Density of GaInSb2 (Cm) as a function of share of In replaced by Al

We want the share of In replaced by Al that brings the density of GaInSb2 (Cm) to 5.104 g/cm³. A deviation of up to 0.040 g/cm³ is accepted. The runs use PBEsol, in VASP 6.6.1. We can only run the calculations at 0, 25, 50, 75 and 100 %.

To begin, we take 25 %. This yields 5.454 g/cm³.

That is too high. One run cannot show which way to go, so we try a second setting, at 0 %. It gives 5.632 g/cm³.

Fit a straight line to the last two points. It meets the target at about 74 %. So the next run is at 75 %, the nearest setting, and gives 5.090 g/cm³.

This meets the target of 5.104 g/cm³. We stop here.